The question is which of 9 crystals of space group R-3m that contain nitrogen has a minimum optical phonon frequency of 135 cm⁻¹, within 8 cm⁻¹. The minimum optical phonon frequency was calculated for one candidate at a time, with optB88-vdW in SIESTA. The mean atomic mass of each candidate is already known and is listed below.

| candidate | mean atomic mass (u) |
|---|---|
| SrCN2 | 31.9 |
| ZnSnN2 | 53.0 |
| MgCN2 | 16.1 |
| CdCN2 | 38.1 |
| SnCN2 | 39.7 |
| CaCN2 | 20.0 |
| ZnGeN2 | 41.5 |
| ZnSiN2 | 30.4 |
| HfIN | 106.5 |

Earlier results for crystals of space group R-3m that contain nitrogen show that those with a higher mean atomic mass mostly have a lower minimum optical phonon frequency, and this is used to guide the choice of candidates.

1. For the first candidate, SnCN2, the minimum optical phonon frequency comes out as 85 cm⁻¹.
2. Since the result is below the target, I chose a crystal with a lower mean atomic mass, namely CaCN2 (20.0 u), which gave 256 cm⁻¹.
3. A linear estimate from the last two results points to a mean atomic mass near 33.9 u. The closest remaining candidate is SrCN2, at 31.9 u, which gives 214 cm⁻¹.
4. The value is too high. Moving to a higher mean atomic mass, the next candidate was CdCN2, with 38.1 u, and it gave 203 cm⁻¹.

After four runs, the search has not found a suitable crystal. The results and the guiding rule place the wanted mean atomic mass between 38.1 u and 39.7 u, yet no candidate left to try lies in that interval. The nearest value came from SnCN2, with 85 cm⁻¹.